Aim: find the biaxial strain in the (0001) plane at which AlGa3O6 (R3) has a volume per atom of 9.612 Å³, within 0.010 Å³. Calculations with PBEsol in the unnamed plane-wave code. Only the following settings are open for runs: -0.8, 0, +0.8 and +1.6 %.

Initial setting 0 %. Result: 9.409 Å³. So far the value is too low. The next run uses +1.6 %, chosen because stretching a crystal usually gives it more volume. It gives 9.607 Å³. That meets the target 9.612 Å³ within tolerance. Search stopped after two runs.